The aim is to find the strain along [100] under uniaxial stress that gives KNa2Cl3 (Immm) a mean nearest-neighbour distance of 2.869 Å, to within 0.001 Å. We run calculations with AM05 in SIESTA to find it. Only the following settings are possible for the runs: 0, +1, +2 and +3 %.

We start at +3 %. The result is 2.892 Å. The value so far is too high. We know that stretching a crystal usually moves its atoms apart. So the next run used +2 %. It gave 2.884 Å. From the last two runs, a straight line puts the target near +0.1 %. We use 0 %, which is nearest. This gives 2.869 Å. This result is within the tolerance. The search took three runs in total.